## Finding the strain along [110] under uniaxial stress that gives Sr2HfNbO6 (P4/mmm) a set volume per atom

We want the strain along [110] under uniaxial stress at which the volume per atom of Sr2HfNbO6 (P4/mmm) reaches 13.111 Å³, within 0.009 Å³. LDA calculations in VASP answer this. We restrict the search to the settings we can compute, which are 0, +0.75, +1.5 and +2.25 %.

We start at +1.5 %. The result is 13.178 Å³.

Our current result is too high. Because stretching a crystal usually gives it more volume, we choose +0.75 % next. That run gives 13.116 Å³.

This is close enough. We end the search here.